A crystal with the wanted electronic permittivity among crystals of three elements

Which of 8 crystals of three elements has an electronic permittivity of 2.266, within 0.100? We calculate the electronic permittivity for one candidate at a time, with r2SCAN+D3(BJ)-ATM in the unnamed plane-wave code.

For each candidate, the minimum direct gap from earlier calculations is listed below.

```json
[
  {"candidate": "YAuO2 (R-3m)", "minimum direct gap (eV)": 3.0},
  {"candidate": "BaZrO3 (I4/mcm)", "minimum direct gap (eV)": 3.8},
  {"candidate": "CsTaO3 (cubic perovskite)", "minimum direct gap (eV)": 2.3},
  {"candidate": "RbScO2 (P6_3/mmc)", "minimum direct gap (eV)": 1.8},
  {"candidate": "Cs2SiF6 (Fm-3m)", "minimum direct gap (eV)": 8.2},
  {"candidate": "MgZn3Se4 (P3m1)", "minimum direct gap (eV)": 2.1},
  {"candidate": "HfSnO4 (F-43m)", "minimum direct gap (eV)": 4.5},
  {"candidate": "TiSiO4 (I-4m2)", "minimum direct gap (eV)": 2.8}
]
```

In earlier results for crystals of three elements, the electronic permittivity is mostly lower where the minimum direct gap is larger. This is used to pick candidates.

The first candidate is TiSiO4, with an electronic permittivity of 4.585.

Above target. The next candidate, Cs2SiF6, has a larger minimum direct gap of 8.2 eV and gives 1.984.

Too low. We move to a smaller minimum direct gap and take HfSnO4 (4.5 eV), which gives 2.201.

This crystal is therefore the one looked for. Search complete after three runs.